## Crystals that contain bromine selected by their maximum zone-centre phonon frequency without LO shift

Using PET-OMAD-S in UPET, we calculate the maximum zone-centre phonon frequency without LO shift of 8 crystals that contain bromine one at a time until one reaches 194.6 cm⁻¹, within 4.0 cm⁻¹.

Earlier calculations give the volume per atom of each candidate, as listed in the following table.

| candidate | volume per atom (Å³) |
|---|---|
| CsCdIBr2 (P4/mmm) | 35.559 |
| Rb2TiBr2Cl4 (Imm2) | 28.636 |
| CsRbPbI5Br (Imm2) | 42.022 |
| CaBr2 (Pnnm) | 31.939 |
| Na2PbPBr (Cmmm) | 28.304 |
| K2PbPBr (Cmmm) | 34.255 |
| Rb2PbPBr (Cmmm) | 37.357 |
| K3I2Br (P4/mmm) | 35.364 |

Earlier results give a useful pointer here: among crystals that contain bromine, those with a larger volume per atom tend, in most cases, to have a lower maximum zone-centre phonon frequency without LO shift.

We begin with CsRbPbI5Br, for which the calculation gives 130.9 cm⁻¹. As the value is too low, the next candidate should have a smaller volume per atom. For Rb2PbPBr, with 37.357 Å³, the calculation gives 196.8 cm⁻¹. That crystal meets the target within the tolerance, so the search concludes here, having taken two runs.